At which biaxial strain in its plane does the mean nearest-neighbour distance of ZnCl2 (single layer) come to 2.5088 Å? The answer is found by calculations with PBE in VASP 6.6.1. A deviation of up to 0.0020 Å is accepted. Runs are possible only at the following settings: -2, -1, 0, +1 and +2 %.

The search starts at -2 %. The result is 2.4702 Å. The current value is too low. It is known that stretching a crystal usually moves its atoms apart. The search therefore moves to 0 %, which gives 2.4888 Å. The last two results define a straight line. This line meets the target at about +2.2 %. The next run uses the nearest setting, +2 %, and gives 2.5083 Å. The result is close enough to the target. The search finishes after three runs.